**Finding the pressure that gives CsO (Immm) a target band gap**

This workflow searches for the pressure that brings the band gap of CsO (Immm) to 3.40 eV (tolerance 0.02 eV). Each run is an HSE06@PBE calculation in GPAW 26.7.0. All structures were first relaxed with PBE and then used unchanged in the calculations. Only the settings 0, 1, 2 and 4 GPa are available for runs in this workflow.

The first run, at 0 GPa, gives 3.23 eV.

With the first run at the limit of the range giving too low a value, the remaining settings all lie on one side of it. Of these, 2 GPa is taken next. The result is 3.40 eV. The result is close enough to 3.40 eV, and the search stops here after two runs.